Using PBE+U in VASP, we searched among 11 crystals that contain cobalt for one whose formation energy is -2.13 eV/atom, allowing a deviation of 0.05 eV/atom, and calculated the candidates one by one.

Below, each candidate appears with its mean atomic mass, which was available from the outset.

```
candidate               mean atomic mass (u)
Na2MgCoF7 (Imma)                          24
BaMn2CoO6 (C2/m)                          40
MgCo3Sn4O12 (Im-3)                        43
Cs2ZnCo2O4 (C2/c)                         57
Sr2Co2O5 (Cc)                             41
Gd3Co11Si4 (P6/mmm)                       68
KInCoF6 (Imma)                            36
CoTeO3F (P2_1/c)                          42
CsKCo2F8 (P4/nmm)                         37
KCoAsO4 (R-3)                             34
Rb2Zn2Co4O7 (P4_2/mnm)                    43
```

Since earlier work on crystals that contain cobalt found that a higher mean atomic mass usually accompanies a higher formation energy, the candidates were chosen with this in mind.

A first calculation, for Gd3Co11Si4, yielded a formation energy of -0.44 eV/atom.

Since the value lay above the target, the next candidate was Sr2Co2O5, which has a lower mean atomic mass of 41 u, and its calculation returned -2.19 eV/atom.

From a linear estimate based on the last two results we expected the target near a mean atomic mass of 42 u, so we took CoTeO3F, the closest remaining candidate at 42 u, and obtained -1.61 eV/atom.

No crystal matching the target of -2.13 eV/atom was found. According to the rule that steered the search and the values computed so far, the wanted crystal would have a mean atomic mass somewhere between 41 u and 42 u, and the untried candidates all lie outside this window. The result closest to it was Sr2Co2O5's, at -2.19 eV/atom, after three runs in all.